Looking for the pressure that gives VGaS4 (Cmmm) a lattice parameter c of 3.3243 Å (within 0.0030 Å). Using PBEsol in GPAW. The available settings are 2.5, 5, 7.5 and 10 GPa. Nothing in between can be run.

Initial setting 2.5 GPa. Got 3.3847 Å. Value too high at this point. Pressure usually shortens the lattice parameters, so we try 7.5 GPa next. The run gives 3.3432 Å. By a straight line through the last two points, the target lies at about 9.8 GPa. The run at 10 GPa, the closest setting available, gives 3.3236 Å. This meets the target of 3.3243 Å. Done after three runs.